Calculations with PBE in CP2K are used to find the strain along [110] under uniaxial stress at which the minimum direct gap of SiO2 (rutile) matches 4.978 eV, with a tolerance of 0.020 eV. Runs were possible at -2, -1, 0, +1 and +2 % only, and the discussion below is confined to these settings.

The search begins at +2 %, where the result is 4.744 eV. With the initial run placed at the end of the range and its result lying below the target, every remaining candidate setting lies on a single side. Of these, 0 % is taken next, and it gives 4.907 eV. A linear estimate based on the last two runs places the target near -0.9 %. The closest setting that can be used is -1 %, and there the result is 4.987 eV. This is sufficiently close to the target value of 4.978 eV, and the search ends here.